The band gap of MoS2 (P6_3/mmc) depends on the number of layers. Runs with r2SCAN+D3(BJ) in VASP are used to find where it comes to 1.12 eV, within 0.03 eV. Runs can only be done at 1, 2, 3 and 5 layers. Nothing in between is available.

The search begins at 3 layers, with a result of 1.19 eV. This is too high, and a single run does not show which way to go. A second run at 1 layer gives 1.78 eV.

Since the last step led away from the target, we go to the other side, to 5 layers, and obtain 1.11 eV. This meets the tolerance, which ends the search after three runs.

Each run described in this section is given in the table, ordered by when it was made.

<table>
<tr><th>layers</th><th>band gap (eV)</th></tr>
<tr><td>3</td><td>1.19</td></tr>
<tr><td>1</td><td>1.78</td></tr>
<tr><td>5</td><td>1.11</td></tr>
</table>